# Progress on adjusting thickness of a hydrogen-capped film with (110) faces to bring the ionisation energy of C (diamond) to a target value

At which thickness of a hydrogen-capped film with (110) faces does C (diamond) reach an ionisation energy of 3.5 eV, within 0.1 eV? We settle this with PBE calculations done in GPAW 26.7.0. We did not relax the structures with the same method. They had been relaxed with PBEsol before these calculations. The available settings are 3.8, 5, 6.3 and 7.5 Å, and any answer must come from this list.

The search begins at 3.8 Å, with a result of 3.9 eV.

The first run already used the setting at the end of the range, and its value came out too high. Only settings on one side remain, so the next run used 5 Å, which gave 3.5 eV.

This result is inside the tolerance, so the search is complete.